At what biaxial strain in the (001) plane does the mean nearest-neighbour distance of TiSiGe (Fdd2) reach 2.5367 Å, within 0.0040 Å? Calculations with PBEsol in GPAW 26.7.0 answer this. Only -1.6, -0.8, 0, +0.8 and +1.6 % are open to calculation.

The first run, at 0 %, gives 2.5718 Å. The value so far is too high. Since stretching a crystal usually moves its atoms apart, the next setting is -1.6 %. It gives 2.5344 Å. This is within the tolerance. The search ends. The exact value 2.5367 Å would fall at roughly -1.502 %, by interpolation between runs.